## Finding the biaxial strain in the (001) plane that gives Ag2S (Cmcm) a chosen minimum direct gap

We seek the biaxial strain in the (001) plane at which Ag2S (Cmcm) has a minimum direct gap of 2.24 eV, to within 0.01 eV, and we use HSE06@PBE in GPAW to find it. The geometries rest on PBEsol, with which we relax each crystal before the calculations reported here. The setting must come from the list -2.4, -1.6, -0.8 and 0 %, as these are the only values at which a run is possible.

We start the search at 0 %, which gives 2.14 eV.

The search begins at one end of the available settings. The result lies below the target, which points the search inward. The run with -1.6 % follows and gives 2.23 eV. The value falls within the tolerance, which concludes the search.